### Search for a specific minimum direct gap among crystals that contain selenium

Which of the 12 crystals that contain selenium has a minimum direct gap within 0.08 eV of 2.19 eV? I calculated the candidates in turn with PBEsol+SOC, using GPAW 26.7.0. The crystal structures had been relaxed with PBEsol before these calculations.

The mean atomic mass is already known for all candidates:

```
candidate             mean atomic mass (u)
CsKMgSe2 (P-4m2)                      70.9
SrLi4Se2I2 (P4/mmm)                   58.6
SrLi4Se2Br2 (P4/mmm)                  48.1
ZnCd3Se2S2 (Cmm2)                     78.1
Cd4SeS3 (P3m1)                        78.1
K2Se (antifluorite)                   52.4
MgZnSeS (P3m1)                        50.2
MgScSe2I (I-4m2)                      70.8
Zn2SeS (P3m1)                         60.4
ZnCd3Se4 (Pm)                         89.8
Mg2SeS (P3m1)                         39.9
VCu3Se4 (P-43m)                       69.7
```

For crystals that contain selenium, previous results indicate that the mean atomic mass and the minimum direct gap tend to move in opposite directions: where the mean atomic mass is higher, the minimum direct gap is mostly smaller. This informs the order of candidates.

The first candidate is ZnCd3Se2S2, with a calculated minimum direct gap of 0.75 eV. The value is too low. Moving to a lower mean atomic mass, the next candidate was SrLi4Se2Br2, with 48.1 u, and it gave 2.53 eV. A linear estimate from the last two points places the target near a mean atomic mass of 53.8 u. The closest remaining candidate is K2Se, at 52.4 u, which yielded 2.16 eV. The result agrees with 2.19 eV, which identifies this crystal as the one sought.